The task is to find, among 13 crystals of three elements, one with a Debye temperature of 240.4 K, to within 20.0 K. Each candidate is calculated separately with MACE-MPA-0 in MACE.

The mean atomic mass of each candidate is already known and is listed in the table below.

```
candidate  structure  mean atomic mass (u)
TiSiO4        Pmn2_1                  23.3
Sc2PI3        P4/mmm                  83.6
AlCuTe2         Ama2                  86.4
TaNb5N6        P-6m2                  60.8
La5YO9            R3                  61.8
Si5GeSn2        Cmm2                  56.3
AlCo2W        P4/mmm                  82.2
Zn3HgO4         P3m1                  57.6
Ru4Si3C           R3                  62.6
Sc2CN         P4/mmm                  29.0
Fe2Pd3Pt2     I4/mmm                 117.3
W3Si4Ge2        Fmm2                  89.9
Re2MoO9       P4/mmm                  51.0
```

To choose among the candidates, we use what earlier results for crystals of three elements show: a higher mean atomic mass mostly comes with a lower Debye temperature. For Si5GeSn2, the first candidate, the calculated Debye temperature is 322.0 K. Because this is too high, we try Ru4Si3C, which has a higher mean atomic mass (62.6 u), and obtain 429.3 K. The rule of thumb fails for Ru4Si3C, whose result lies further from the target. Something besides the mean atomic mass plays a part, and the search continues. Since the result lies above the target, we turn to a crystal with a higher mean atomic mass. This is Sc2PI3, at 83.6 u, and it gives 246.0 K. This crystal meets the target of 240.4 K, and the search stops after three runs.